### Crystals of space group P4/mmm screened for a given Young's modulus

This search went through 11 crystals of space group P4/mmm to find one with a Young's modulus of 523.4 GPa, within 10.0 GPa, with the Young's modulus obtained for each candidate in turn from PBE calculations in VASP.

The mean nearest-neighbour distance of each candidate was already known from earlier calculations and is listed below.

| candidate | mean nearest-neighbour distance (Å) |
|---|---|
| TaVC2 | 2.169 |
| HfNbN2 | 2.238 |
| Sr2HfPbO6 | 2.254 |
| NbCoRu2 | 2.696 |
| Mg2ZrSnO6 | 2.192 |
| ZnPt | 2.695 |
| HfAl | 2.975 |
| BaZr2PbO6 | 2.275 |
| NaAgCl2 | 2.812 |
| LaPd2Sn | 3.055 |
| NiIr | 2.602 |

Among crystals of space group P4/mmm, earlier results indicated that the Young's modulus was mostly lower where the mean nearest-neighbour distance was larger. The search was guided by this.

1. We started with NbCoRu2, which gave 313.0 GPa.
2. Because the last result was too low, HfNbN2, with a smaller mean nearest-neighbour distance of 2.238 Å, was calculated next and gave 373.9 GPa.
3. That was too low, so a crystal with a smaller mean nearest-neighbour distance came next: TaVC2, whose mean nearest-neighbour distance was 2.169 Å. It gave 519.1 GPa.

This crystal met the requirement, and no further candidates were checked.